Choosing a crystal with a set mean nearest-neighbour distance from a group of crystals that contain cobalt

The task was to find which of 11 crystals that contain cobalt had a mean nearest-neighbour distance of 2.56 Å, within 0.02 Å. The mean nearest-neighbour distance was calculated with PET-OMat-S in UPET 0.3.1 for one candidate at a time.

For all candidates, the mean atomic mass was already available, as shown in the table.

| candidate | mean atomic mass (u) |
|---|---|
| CoPd (Pm) | 82.68 |
| Fe9CoPd2 (P4/mmm) | 64.53 |
| FeCoSb4 (P2/m) | 100.30 |
| HfVCo2 (P4/mmm) | 86.82 |
| FeCo8S8 (Fm-3m) | 46.11 |
| In4CoPd (P4/mmm) | 104.11 |
| Fe3Co2Pt (P4/mmm) | 80.08 |
| Cd2Co3Ni3N2 (Pmmm) | 60.57 |
| TiTaCo3Ru3 (P4mm) | 88.60 |
| Fe2Co3Ni3 (R-3m) | 58.07 |
| FeCo2SnB (P4/mmm) | 60.65 |

The choice was guided by earlier results for crystals that contain cobalt, in which a higher mean atomic mass was mostly found together with a larger mean nearest-neighbour distance.

The search began with In4CoPd. Its mean nearest-neighbour distance came out as 2.71 Å. The value was too high. The next candidate therefore had a lower mean atomic mass: TiTaCo3Ru3, with 88.60 u, which gave 2.59 Å. From a straight line through the last two results, the target corresponded to a mean atomic mass of about 84.72 u. Among the candidates left, CoPd was nearest at 82.68 u. Its result was 2.56 Å. This crystal was therefore the one sought, found after three runs.